Using B3LYP in VASP 6.6.1, the minimum direct gap of ZrGe2SnO6 (R3m) is calculated at several values of the biaxial strain in the (10-10) plane until it comes to 4.378 eV, within 0.005 eV. Structural relaxation was done first, with PBEsol, and the calculations here were run on the resulting structures. The calculations are limited to -1, 0, +1 and +2 %, and no other settings are possible.

We start at 0 % and obtain 4.461 eV. This is too high, and one run does not show which way to go, so a second run is made at −1 %. It gives 4.476 eV. The value moved further from the target, so the next setting, +1 %, lies on the other side. It gives 4.428 eV. The last step went the right way but not far enough, so the next run is at +2 %, further on. It gives 4.375 eV. With this, the target 4.378 eV is met within the tolerance. The search is complete. If the runs are interpolated, the value 4.378 eV is reached at roughly +1.94 %.

Below is the full list of runs, in the same order as they were made.

```
strain (%)  minimum direct gap (eV)
0                             4.461
−1                            4.476
1                             4.428
2                             4.375
```